Calculations with G0W0@PBE in VASP are used to find the pressure that gives AlBN2 (P3m1) a band gap of 5.362 eV, with a tolerance of 0.005 eV. All structures used here had previously been relaxed with PBE. Runs are available at 0, 5, 10 and 20 GPa and at no intermediate or further settings.

The first calculation is done at 0 GPa and gives 5.397 eV. With the first run at the edge of the range giving too high a value, the search could only move in one direction. 5 GPa was therefore used next and gave 5.383 eV.

A linear estimate from the last two results gives about 12.5 GPa. The closest setting that can be used is 10 GPa, and it gives 5.361 eV. This is within the tolerance, so the search ends after three runs.